**Target mean nearest-neighbour distance for GaAl3N4 (P3m1): a search over strain along [0001] under uniaxial stress**

I search for the strain along [0001] under uniaxial stress that brings the mean nearest-neighbour distance of GaAl3N4 (P3m1) to 1.902 Å ± 0.001 Å, calculating with r2SCAN in VASP. The settings I can compute are limited to -0.8, 0, +0.8 and +1.6 %.

Starting at +1.6 %, I get 1.904 Å. The value so far is too high. Since stretching a crystal usually moves its atoms apart, I moved to +0.8 %, which gives 1.902 Å. This result lies within the tolerance of the target, and I stop after two runs.